## Screening crystals that contain zirconium by formation energy

We look for a formation energy of -0.858 eV/atom, to within 0.100 eV/atom, among 11 crystals that contain zirconium, calculating the candidates one by one with PBEsol in the unnamed plane-wave code. For each candidate, the mean nearest-neighbour distance is available from previous calculations and is listed below.

\begin{tabular}{lrr}
\hline
candidate & structure & mean nearest-neighbour distance (Å) \\
\hline
Zr3HfAl2C2 & P3m1 & 2.4545 \\
ZrMoSi2 & R-3m & 2.5305 \\
Zr2HfN3 & Immm & 2.2522 \\
ZrAlWC & P6\_3mc & 2.3207 \\
Zr2Si3GeO12 & P2 & 1.6839 \\
ZrHfCu & C2/m & 2.6236 \\
ZrHfCo4Si4 & C2/m & 2.3429 \\
ZrTa2C3 & P-3m1 & 2.2385 \\
Zr4SO7 & Pmm2 & 2.0744 \\
Sr2ZrHfO6 & P4/mbm & 2.1768 \\
ZrHf3WMoN6 & R3 & 2.2175 \\
\hline
\end{tabular}

Earlier results for crystals that contain zirconium show that those with a larger mean nearest-neighbour distance mostly have a higher formation energy, and we use this to guide the choice. We start with ZrMoSi2, which gives -0.297 eV/atom. To bring the result down, we choose Zr3HfAl2C2, whose mean nearest-neighbour distance is smaller at 2.4545 Å. The calculation gives -0.719 eV/atom. Drawing a straight line through the last two points, we expect the target at a mean nearest-neighbour distance of roughly 2.4295 Å. ZrHfCo4Si4, with 2.3429 Å, is nearest among those left. Its result is -0.863 eV/atom. This is the crystal we were looking for, and the search ends here.